The aim was to find, among 10 crystals of space group R-3c that contain fluorine, a crystal whose mean nearest-neighbour distance equals 2.066 Å to within 0.007 Å. Each candidate was calculated in turn using SevenNet-l3i5 in SevenNet.

The candidates and their known mean atomic masses are listed in the table below.

| candidate | mean atomic mass (u) |
|---|---|
| GaF3 | 31.7 |
| Cu2F3 | 36.8 |
| NiF3 | 28.9 |
| VF3 | 27.0 |
| InF3 | 43.0 |
| Li2F3 | 14.2 |
| FeF3 | 28.2 |
| ZnHgF3 | 64.6 |
| CrF3 | 27.2 |
| AlF3 | 21.0 |

Among crystals of space group R-3c that contain fluorine, earlier results show that a higher mean atomic mass generally goes with a larger mean nearest-neighbour distance. This trend guided the choice of candidates.

For the first candidate, NiF3, the calculation gave 1.923 Å.

With the result below the target, the search moved to InF3, whose mean atomic mass is higher at 43.0 u, and obtained 2.105 Å.

Linear estimation from the two most recent results points to a mean atomic mass of about 40.0 u. Among the remaining crystals, Cu2F3, with 36.8 u, is closest and gave 2.065 Å.

This crystal thus satisfies the target of 2.066 Å and concludes the search.